# Biaxial strain in the (0001) plane that gives FeIr (R-3m) the wanted strain normal to the plane

For FeIr (R-3m), the strain normal to the plane depends on the biaxial strain in the (0001) plane. This search finds the biaxial strain in the (0001) plane that gives a strain normal to the plane of 0.7 %, within 0.1 %. The calculations are done with PBEsol in VASP. Calculations are restricted to the settings -3, -1.5, +1.5 and +3 %.

Run one uses +1.5 %. It yields -0.7 %. The value so far is too low. Since a crystal that is stretched in a plane usually gets thinner across it, the next setting is taken from the side this points to. That setting is -1.5 %. It gives 0.7 %. The target of 0.7 % is reached within the tolerance. The search stops after two runs.